### On the choice of biaxial strain in the (100) plane that gives Mg2Al3GaO8 (C2/m) a desired band gap

The question here is at which biaxial strain in the (100) plane the band gap of Mg2Al3GaO8 (C2/m) reaches 3.688 eV, within 0.009 eV, and calculations with LDA in CP2K are used to answer it. The geometries on which these values rest were obtained earlier by relaxation with PBE. At our disposal are runs at the settings -2.4, -1.6, -0.8 and 0 % and at no others, and it is within this set that the answer has to be found.

We begin at 0 %, where the calculation gives 3.624 eV. Since the first run used a boundary setting and fell short of the target, there was no choice about the direction in which to proceed. The following run, with −1.6 %, gave 3.744 eV. On a linear estimate based on the last two runs the target lies at roughly −0.85 %. Of the settings available, −0.8 % comes closest, and there the result is 3.684 eV. The value is within the tolerance, so the search stops at this point.